Tuning the minimum direct gap of Li5BrCl4 (Immm) by biaxial strain in the (010) plane

Goal: find the biaxial strain in the (010) plane at which the minimum direct gap of Li5BrCl4 (Immm) equals 5.627 eV to within 0.010 eV. Method: optB88-vdW calculations in Quantum ESPRESSO 7.5. The structures used here are not relaxed with the same method. They were relaxed earlier with PBEsol. For this question, the set of allowed settings is fixed: -1.2, 0, +1.2 and +2.4 %.

We start at 0 %. The result is 5.758 eV.

The value is above the target. With only one run we cannot tell which way to move, so we try -1.2 %. The result is 5.819 eV.

The linear estimate from the last two runs is about +2.6 %. At +2.4 %, the nearest available setting, the result is 5.628 eV.

No further runs are needed, because this value is within the tolerance. In total, the search took three runs.